Crystals that contain tin: a search by mean nearest-neighbour distance

Here we have 9 crystals that contain tin, and we look for one with a mean nearest-neighbour distance of 2.5557 Å, within 0.0200 Å. The mean nearest-neighbour distance is calculated for one candidate at a time with PBEsol in the unnamed code. For every candidate, the mean atomic mass is known in advance:

```
candidate,structure,mean atomic mass (u)
Cu2Sn,cubic Laves,81.93
Si13Sn,R3,34.56
Si4Sn,C2/m,46.21
ZnSnBiP,I2_12_12_1,106.01
Zr2HfSnS2O6,Fmm2,53.31
GeSn5,Cm,111.03
CsSnF3,cubic perovskite,61.72
GeSn,wurtzite,95.67
Si2SnO6,C222,30.10
```

We can use a trend seen in earlier results for crystals that contain tin. Those with a higher mean atomic mass mostly have a larger mean nearest-neighbour distance, which tells us where to look.

We begin with Si4Sn, and the result is 2.3892 Å. The value is below the target. We move to a higher mean atomic mass and pick CsSnF3, with 61.72 u, which gives 2.5528 Å. This is the one we were after, with the target of 2.5557 Å met, and the search ends after two runs.